At what share of Se replaced by S does the mean nearest-neighbour distance of YCuSeO (P4/nmm) reach 2.326 Å, within 0.003 Å? Calculations with HSE06 in the unnamed plane-wave code answer this question. Calculations can be run only at the settings 0, 25, 50, 75 and 100 %.

The search starts at 25 %, where the value is 2.336 Å. The result lies above the target. A single run cannot reveal the trend, so the next run is at 75 %. The value there is 2.318 Å. A straight line through the last two runs reaches the target at about 53 %. The nearest available setting is 50 %, and it gives 2.332 Å. Between the neighbouring settings 50 % and 75 %, the result passes the target of 2.326 Å. Neither setting comes within the tolerance. The closest value belongs to 50 % and is 2.332 Å. An estimate by straight-line interpolation gives about 61 % for the target.